This study seeks the pressure that brings the density of Nb2AlC (P6_3/mmc) to 6.78 g/cm³, within 0.02 g/cm³, by means of PBE calculations with VASP. In the present work, only the settings 0, 3, 6 and 12 GPa were accessible to calculation.

We begin at 0 GPa, which gives 6.37 g/cm³. The value obtained so far is too low. Since pressure raises the density, the next run used 6 GPa, which gave 6.58 g/cm³.

A straight line through the last two runs reaches the target at approximately 11.7 GPa. The nearest available setting, 12 GPa, gives 6.77 g/cm³. This falls within the tolerance, and the search is accordingly concluded.